At what pressure does the mean nearest-neighbour distance of NbNO (I4_1md) reach 1.920 Å, to within 0.001 Å? This is answered with a series of PBE calculations in VASP. Runs are possible at 0, 4, 8 and 16 GPa and at no other setting.

Starting at 0 GPa gives a value of 1.939 Å. Because pressure usually brings the atoms closer together and the current value is too high, the workflow selects 4 GPa as the next setting. It returns 1.934 Å.

A straight line through the last two runs reaches the target at about 15.2 GPa. The nearest available setting is 16 GPa, which gives 1.920 Å. That is within the tolerance of the target value, and no further runs are needed.